The aim is to identify, among 9 crystals of four elements, one with a mean nearest-neighbour distance of 2.05 Å (within 0.02 Å), calculating candidates one after another with PET-MAD-S 1.6 in UPET.

For each candidate, the known mean atomic mass is given in the following table.

| candidate | mean atomic mass (u) |
|---|---|
| Zn2Cd3Se2S3 (Cm) | 72.2 |
| YScGaN3 (P3m1) | 40.9 |
| GaIn2Sb2P (C2/m) | 95.6 |
| Al6SbAs4P (Cm) | 51.2 |
| HfSn2Pb3S9 (Cmmm) | 88.4 |
| Zr2Si6Ge3C5 (P3m1) | 39.3 |
| Mg6TeSeS4 (P3m1) | 40.1 |
| ZrTiMo2N4 (Pmm2) | 48.4 |
| TaVIn2O8 (Amm2) | 49.1 |

Earlier results for crystals of four elements show that those with a higher mean atomic mass mostly have a larger mean nearest-neighbour distance. This trend guided the choice of candidates.

The search opens with Zn2Cd3Se2S3, whose mean nearest-neighbour distance comes out at 2.44 Å. As the value is above the target, YScGaN3 is chosen next for its lower mean atomic mass of 40.9 u, and it gives 2.25 Å. The value lies above the target. The search therefore moves to Zr2Si6Ge3C5, whose mean atomic mass of 39.3 u is lower, and obtains 2.05 Å. At 2.05 Å, Zr2Si6Ge3C5 meets the target, which completes the search after three runs.